Which of the crystals of two elements has the density I need

Which of these 15 crystals of two elements has a density of 4.00 g/cm³, within 0.40 g/cm³? I calculated the density with PBE in VASP, one candidate at a time. The table below lists the mean atomic mass of each candidate, which was already known.

```
candidate,mean atomic mass (u)
Rb3Ir2 (Cmmm),128.2
Ca2H5 (P2/m),12.2
PtIr2 (cubic Laves),193.2
Sn3Sb2 (R-3m),119.9
MoS2 (C2/c),53.4
NbAl6 (Pm-3m),36.4
GaAs2 (R-3m),73.2
WTe (Immm),155.7
TlI2 (I4/mmm),152.7
TiTl2 (I4/mmm),152.2
TiGa6 (P4/mmm),66.6
VH4 (Im-3m),11.0
Pb2As (antifluorite),163.1
Al6N (Im-3m),25.1
TaF (P4mm),100.0
```

The choice follows a trend seen earlier among crystals of two elements, where a higher mean atomic mass mostly goes with a higher density.

I started with TiGa6, which gives 6.24 g/cm³.

Too high. I moved to NbAl6, whose mean atomic mass is lower at 36.4 u, and got 1.81 g/cm³.

Drawing a straight line through the last two results points to a mean atomic mass near 51.3 u. I ran MoS2, with 53.4 u, and got 4.09 g/cm³.

This is the crystal I was looking for, so the search ends here.